The task is to find, among 11 crystals of three elements, a crystal whose band gap is 2.3 eV within 0.2 eV. Each candidate is calculated in turn with PBE, using Quantum ESPRESSO. It should be borne in mind that the atomic positions and cell shapes come from a prior relaxation with PBEsol. The mean atomic mass of each candidate is already known and is given in the table below.

```
candidate,mean atomic mass (u)
AlInAs2 (P-4m2),73
AlAuO3 (C2/c),54
CsPbCl3 (cubic perovskite),89
Na5ReO6 (C2/m),33
LiPd2Bi (Heusler),107
GaIn4Sb5 (Imm2),114
Ge2SiN4 (I-42d),33
LaYO3 (P3m1),55
FeBiBr (Pmn2_1),115
In3AsP2 (P3m1),80
MgHfO3 (R3c),50
```

In earlier results for crystals of three elements, those with a higher mean atomic mass have mostly had a smaller band gap, so we choose candidates with this in mind.

The search opens with AlInAs2, which gives 0.7 eV. Since the value is too low, we choose AlAuO3, with a lower mean atomic mass of 54 u, and obtain 1.4 eV. To bring the value up, we move to Na5ReO6, whose mean atomic mass of 33 u is lower. Its result is 2.4 eV. So this is the crystal we were seeking, and no further candidates need be examined.